What strain along [100] under uniaxial stress brings Si3Sn (P-4m2) to the wanted mean nearest-neighbour distance

Problem: find the strain along [100] under uniaxial stress for which the mean nearest-neighbour distance of Si3Sn (P-4m2) is 2.4327 Å, within 0.0008 Å. Method: calculations with r2SCAN, carried out in VASP. Keep in mind that the crystal can be computed at -2.4, -1.6, -0.8 and 0 % only.

A first run is made at 0 %, and it gives 2.4382 Å. The value so far is too high. Since stretching a crystal usually moves its atoms apart, the next setting to try is -0.8 %, which gives 2.4326 Å. This meets the target of 2.4327 Å within the tolerance, and the search ends.